Task for K2TaNbO6 (P4/mmm): tune the strain along [001] under uniaxial stress until the volume per atom hits 13.273 Å³, within 0.020 Å³. All runs use PBE in the unnamed plane-wave code. We can run the calculations only at -2.4, -1.2, 0, +1.2 and +2.4 %.

First run at -2.4 %: 12.833 Å³.

We know that stretching a crystal usually gives it more volume. With the value too low, the next setting is 0 %, and it returns 13.045 Å³.

A straight line through the last two runs reaches the target at about +2.6 %. The nearest available setting is +2.4 %, and it gives 13.262 Å³.

This is within the tolerance, so the search stops here.